# A target density for Cu3Ag3Sn2 (Pm) and the biaxial strain in the (001) plane that yields it

Which biaxial strain in the (001) plane gives Cu3Ag3Sn2 (Pm) a density of 9.83 g/cm³? A result within 0.02 g/cm³ counts as a hit. Runs are made with PET-OMAD-S in UPET 0.3.1. The runs are limited to -1.5, 0, +1.5 and +3 %.

At 0 %, the first run gives 9.74 g/cm³. The result so far is too low. We know that stretching a crystal usually lowers its density. So the next run uses -1.5 %. It gives 9.84 g/cm³.

The result agrees with 9.83 g/cm³ within the tolerance. The search ends after two runs. By interpolation between the runs, the value 9.83 g/cm³ lies at about -1.35 %.